**Search over strain along [111] under uniaxial stress for a target band gap in AlB3N4 (P-43m)**

Search log for AlB3N4 (P-43m): which strain along [111] under uniaxial stress gives a band gap of 4.00 eV, with a tolerance of 0.01 eV? Each point is an r2SCAN calculation in GPAW 26.7.0. No relaxation was part of these runs. The structures had already been relaxed with PBE. Runs can be done at 0, +1.5, +3 and +4.5 % only.

Starting point 0 % yields 4.16 eV. With the starting run at the edge of the range and its value too high, all remaining candidates lie on one side. Result for +1.5 %: 4.10 eV. A straight line through the last two runs reaches the target near +4.0 %. The nearest available setting is +4.5 %, which gives 4.00 eV. That is within tolerance, so the search stops here.